Searching over the biaxial strain in the (001) plane for a chosen density of AlInSbAs (Pmm2)

The question is at which biaxial strain in the (001) plane the density of AlInSbAs (Pmm2) reaches 4.769 g/cm³, within 0.005 g/cm³. I answered it with calculations using PBE in GPAW. Runs were only possible at -1, -0.5, 0, +0.5 and +1 %, so the answer is limited to those points.

A first run at +0.5 % yields 4.745 g/cm³. So far the result is too low, and stretching a crystal usually lowers its density. That points to 0 %, and running it gave 4.768 g/cm³. Close enough: the result is within tolerance, and two runs were needed in total.